A crystal with a given formation energy among crystals of space group R3

We look among 9 crystals of space group R3 for a formation energy of −0.8892 eV/atom within 0.1000 eV/atom, calculating one candidate after another with r2SCAN in VASP. From earlier calculations, the candidates have the following volumes per atom.

| candidate | volume per atom (Å³) |
|---|---|
| Cd6Se5S | 28.32 |
| V2IrRuO6 | 10.32 |
| Sc2GaInSe6 | 24.20 |
| ScAlGa2O6 | 9.92 |
| CuAgAu4Sn6 | 22.32 |
| AlFeBi2O6 | 11.84 |
| Al3InO6 | 9.42 |
| TiAl9Ni2Pt3 | 15.70 |
| Si5Ge7 | 21.55 |

Among crystals of space group R3, a larger volume per atom has mostly gone with a higher formation energy in earlier results, and the choice follows this.

CuAgAu4Sn6 comes first and yields −0.0696 eV/atom. Too high. Next is TiAl9Ni2Pt3, whose volume per atom is smaller (15.70 Å³). Result: −0.6887 eV/atom. Linear estimate from the last two results: volume per atom about 13.56 Å³. Closest remaining: AlFeBi2O6 at 11.84 Å³, result −1.8861 eV/atom. After three runs, the search ends without a match for −0.8892 eV/atom. By the results and the guiding rule, the volume per atom should fall between 11.84 Å³ and 15.70 Å³. No untried candidate has a volume per atom there. The nearest result was that of TiAl9Ni2Pt3, at −0.6887 eV/atom.